Among 11 films that contain zinc, the one with an ionisation energy of 6.25 eV, within 0.04 eV, is sought. The ionisation energy is calculated for one candidate at a time, with HSE06@PBE in GPAW. Relaxation of the structures was done beforehand, with PBE. Earlier work provides band gap for each candidate, as listed in the following table.

| candidate | crystal structure | film | band gap (eV) |
|---|---|---|---|
| ZnCdSe2(11-20) | R3m | 16.8 Å | 1.942 |
| CdZnS2(11-20) | P3m1 | 6.0 Å | 3.201 |
| ZnCdTeSe(11-20) | R3m | 19.7 Å | 1.722 |
| MgZnCdTe3(11-20) | P3m1 | 9.1 Å | 2.474 |
| ZnSiN2(11-20) | R-3m | 8.5 Å | 2.498 |
| MgZnTe2(11-20) | P3m1 | 8.9 Å | 2.974 |
| ZnCdSeS(11-20) | P3m1 | 4.1 Å | 3.435 |
| ZnCdHg2S4(010) | Cm | 6.2 Å | 2.221 |
| Mg2Zn3SnSe3S3(10-10) | P31m | 12.1 Å | 2.163 |
| Ca2Zn2SeS3(11-20) | P3m1 | 4.2 Å | 3.737 |
| MgZn2O3(010) | Imm2 | 19.6 Å | 3.168 |

Earlier results for films that contain zinc show that those with a larger band gap mostly have a higher ionisation energy. This is used to guide the choice. First, ZnCdTeSe(11-20) is calculated. The result is 5.90 eV. This is too low. So a crystal with a larger band gap is taken next: ZnCdHg2S4(010), with 2.221 eV. It gives 6.47 eV. A linear estimate points to a band gap of about 2.028 eV. Among the remaining crystals, ZnCdSe2(11-20) is closest (1.942 eV). For it, 6.24 eV is found. The target of 6.25 eV is met by this crystal. The search stops here.